Goal: among 15 crystals that contain magnesium, find one whose elastic constant C33 is 188 GPa, allowing 5 GPa either way. We run CHGNet 0.3.0 in the chgnet package for one candidate at a time.

We start from the mean nearest-neighbour distance of the candidates, which earlier calculations have already provided.

```
candidate             mean nearest-neighbour distance (Å)
Mg3WPb3Sb2O14 (P321)                                1.990
Mg5CoO6 (P3m1)                                      1.999
MgCd2CuO4 (R3m)                                     2.042
MgZn2O3 (P3m1)                                      1.997
MgZnCd2O4 (R3m)                                     2.052
Mg2Cd3S5 (I-4m2)                                    2.513
Mg2TaMoO6 (R3)                                      2.021
MgCdCo4O6 (P3m1)                                    2.006
MgCd2CoO4 (R3m)                                     2.046
MgBe2As2 (P-3m1)                                    2.363
Mg2Cd3Se5 (I-4m2)                                   2.645
MgCuO2 (P3m1)                                       1.970
Mg2SeS (P-4m2)                                      2.506
MgTi2NiO6 (R3)                                      1.915
MgCd3Sn4O8 (P3m1)                                   2.097
```

For crystals that contain magnesium, earlier results suggest that the mean nearest-neighbour distance and the elastic constant C33 tend to move in opposite directions: a larger mean nearest-neighbour distance mostly means a lower elastic constant C33. That guides which candidate to try.

The first candidate is MgCd2CoO4, and its elastic constant C33 comes out as 160 GPa. That is too low. The next candidate, MgTi2NiO6, has a smaller mean nearest-neighbour distance (1.915 Å) and gives 192 GPa. This is close enough to the target of 188 GPa, so the search ends with this crystal after two runs.